From a set of 9 crystals of space group P3m1 that contain phosphorus, a crystal with a density of 5.3 g/cm³ (tolerance 0.3 g/cm³) is sought. The calculations are carried out with PET-OMat-S in UPET, for one candidate at a time.

For all candidates, the mean atomic mass is available in advance, as shown below.

```
candidate  mean atomic mass (u)
AlGa2InP4                 50.64
Ta2CrMoP4                 79.22
CrWPN                     70.20
AlBP2                     24.93
Al2BP3                    26.28
Al3P2N                    26.15
GaIn3P4                   67.26
Ga3P2N                    47.52
Sc4InBP6                  40.94
```

For crystals of space group P3m1 that contain phosphorus, previous results show a tendency for the density to be higher where the mean atomic mass is higher. This is used to guide the search.

The initial calculation, for AlGa2InP4, returns 3.8 g/cm³.

With the value too low, GaIn3P4 is chosen next for its higher mean atomic mass of 67.26 u. The calculation returns 4.5 g/cm³.

Too low. The search turns to CrWPN, whose mean atomic mass of 70.20 u is higher, and finds 10.3 g/cm³.

The search ends here without a match. Judging by the results obtained so far and by the rule that guided the search, the crystal sought should have a mean atomic mass between 67.26 u and 70.20 u, yet none of the candidates not yet computed falls within that interval. The closest value found was that of GaIn3P4, at 4.5 g/cm³.